Matching a target density within a set of crystals that contain tin

The goal is a density of 6.27 g/cm³, within 0.20 g/cm³, among 15 crystals that contain tin. The candidates are calculated one by one with PBEsol in VASP 6.6.1.

For guidance, the table below gives the known mean atomic mass of each candidate.

```
candidate,structure,mean atomic mass (u)
CdSi2SnO6,C2/c,38
BaSrHfSnO6,P4/mmm,62
GeSnC2,P-4m2,54
GeSnTe2,Pmmm,112
ZrGeSnC,P3m1,74
Cd2Sn4Se3S3,P2/m,86
Li2Sn2O5,Ccc2,37
Hf2SnPbO6,P4/mmm,78
HfZn3SnO7,I4mm,50
Ge5SnN8,R-3m,42
Be2GeSnP4,I-4,42
ScTaSn2,Pmn2_1,116
SnPb3Te4,P4/mmm,156
Ca2Sn5Pb,Pmmm,110
VSnH,P-6m2,57
```

For crystals that contain tin, earlier results suggest that the mean atomic mass and the density mostly rise together, so those with a higher mean atomic mass tend to have a higher density. This guides the choice.

The search begins with Li2Sn2O5, at 4.05 g/cm³.

Because the result is too low, we choose Hf2SnPbO6 next, whose mean atomic mass of 78 u is higher. Its value is 9.38 g/cm³.

The linear estimate from the last two results is a mean atomic mass of about 54 u, so we take GeSnC2, whose mean atomic mass of 54 u is nearest among those left. It gives 6.47 g/cm³.

This crystal therefore fulfils the search, which ends after three runs.